Finding a crystal with a target maximum zone-centre phonon frequency without LO shift among crystals that contain oxygen

Among 10 crystals that contain oxygen, we look for one whose maximum zone-centre phonon frequency without LO shift comes to 644 cm⁻¹, with a tolerance of 10 cm⁻¹. We compute the maximum zone-centre phonon frequency without LO shift candidate by candidate, using SevenNet-0 in SevenNet 0.13.0. From earlier calculations, I already know the bulk modulus of every candidate:

| candidate | structure | bulk modulus (GPa) |
|---|---|---|
| GdGaO3 | C2/m | 136.87 |
| Ba2TaAlO6 | Fm-3m | 155.34 |
| TiCrO4 | Cmmm | 179.47 |
| Sr4IrSbO8 | C2/m | 93.92 |
| Eu2SeO | R-3m | 63.35 |
| SrCaCo2O4 | I4/mmm | 92.39 |
| MgCuO2 | Pm | 98.59 |
| YbYAl2O6 | P-3m1 | 144.99 |
| TiCrPb2O6 | P4/mmm | 152.18 |
| La3AlO6 | R-3 | 117.94 |

The choice follows a trend from earlier results. In crystals that contain oxygen, the maximum zone-centre phonon frequency without LO shift is mostly higher when the bulk modulus is higher.

We start with SrCaCo2O4, whose maximum zone-centre phonon frequency without LO shift comes out at 399 cm⁻¹. This is below the target, so we pick a crystal with a higher bulk modulus next: YbYAl2O6, with a bulk modulus of 144.99 GPa. It gives 764 cm⁻¹. From a linear estimate based on the last two results, we expect the target near a bulk modulus of 127.70 GPa. The nearest remaining candidate is GdGaO3, at 136.87 GPa, which yields 639 cm⁻¹. That is close enough to 644 cm⁻¹, and the search ends with this crystal.